## Biaxial strain in the (001) plane needed for a target strain normal to the plane of Pt2Si (I4/mmm)

For Pt2Si (I4/mmm), the strain normal to the plane depends on the biaxial strain in the (001) plane. Runs with PBEsol in SIESTA find the biaxial strain in the (001) plane that gives −6.2 %, within 0.5 %. Calculations can be done at -3, -1.5, +1.5 and +3 % and at no other setting.

The first run, at −3 %, gives 4.0 %. The value so far is too high. Since a crystal that is stretched in a plane usually gets thinner across it, the next setting is +1.5 %. It gives −1.8 %. The direction was right. The next run is at +3 %, further along. Result: −6.3 %. This is within the tolerance. The search ends.